The task is to pick from 12 crystals of space group I-4m2 the one whose density comes within 0.10 g/cm³ of 5.28 g/cm³. Calculations with PBE+D3 in CP2K are run for one candidate at a time.

We begin with the mean atomic mass, already known for each candidate and collected in the table.

```
candidate   mean atomic mass (u)
Cd4SbBr2N                  93.15
Ga3As2P                    65.00
Ga4InSb5                  100.25
LaGa3Ag                    91.19
Zn2HgTe2Se                110.92
MgCd2Se3                   81.01
AlIn2P3                    58.26
Al3Sb2As                   66.56
Al3SbAs2                   58.76
GaIn2Sb3                  110.77
ZnHg2Te3                  141.56
Zn4CdSe5                   76.88
```

For crystals of space group I-4m2, earlier results indicate that mean atomic mass and density mostly rise together: those with a higher mean atomic mass tend to have a higher density. We let this steer the search.

For GaIn2Sb3, our first candidate, the result is 5.44 g/cm³. The value lies above the target, so the next candidate should have a lower mean atomic mass. We take Ga4InSb5, with 100.25 u, and obtain 5.37 g/cm³. We have therefore found the crystal we were looking for, after two runs in total.